At which shear strain between [100] and [010] does the mean nearest-neighbour distance of ZrO2 (P2_1/c) reach 2.0885 Å, within 0.0010 Å? Calculations with PET-OMat-S in UPET answer this. Only the settings 0, +2.25, +4.5 and +6.75 % are available for runs.

Starting at 0 %, the result is 2.0978 Å.
Result of the first run, at the edge of the range: too high. The search therefore moves to the only side left and runs +2.25 %, obtaining 2.0968 Å.
Continuing in the same direction to +6.75 % gives 2.0865 Å.
With the target between the results at +2.25 % and +6.75 %, the run at +4.5 % gives 2.0917 Å.
The results for +4.5 % and +6.75 % bracket 2.0885 Å, and no setting lies between them. Both miss the tolerance. +6.75 % is the closer, at 2.0865 Å. A straight line through the two results crosses the target at about +5.9 %.